The mean nearest-neighbour distance of Cr2AgTe4 (spinel) should reach 2.6759 Å, within 0.0006 Å. The biaxial strain in the (001) plane needed for this is found from PBEsol calculations in VASP. Calculations are available only at the following settings: -1, -0.5, 0, +0.5 and +1 %.

The search begins at 0 %, with a result of 2.6835 Å. It is known that stretching a crystal usually moves its atoms apart. As the value is too high, the search moves to -0.5 % and obtains 2.6797 Å. A linear estimate from the last two runs points to about -1.00 %. The closest setting available is -1 %, which gives 2.6763 Å. The value falls inside the tolerance around the target, 2.6759 Å, and the search ends.